**A search among crystals of three elements for a given transverse speed of sound**

Among 11 crystals of three elements, a crystal with a transverse speed of sound of 3.310 km/s, within 0.100 km/s, is sought. Each candidate is calculated in turn with PET-MAD-S 1.6 using UPET.

Values of volume per atom for all candidates are available from previous calculations:

| candidate | structure | volume per atom (Å³) |
|---|---|---|
| CaCuAs | P-62m | 18.89 |
| Ta3Nb2C5 | C2/m | 11.18 |
| YAl2N3 | P-3m1 | 10.32 |
| Sc2BiF9 | Cmmm | 18.75 |
| HfW3N4 | C2/m | 10.48 |
| TaMo3As4 | P-6m2 | 16.50 |
| YScN2 | Cm | 13.02 |
| Ta2Al5Cu | P4/mmm | 15.25 |
| GaPO4 | I-4 | 14.81 |
| Ta2SiGe | Pmmm | 16.25 |
| BaSrIn6 | Fm-3m | 29.55 |

The choice of candidates follows a trend seen in earlier results for crystals of three elements, where a larger volume per atom mostly goes with a lower transverse speed of sound.

For GaPO4, the first candidate, the transverse speed of sound comes out as 2.570 km/s. Since the value falls short of the target, a crystal with a smaller volume per atom is chosen next. This is Ta3Nb2C5, at 11.18 Å³, which gives 3.276 km/s. This matches the target within the tolerance, so this crystal is the one sought.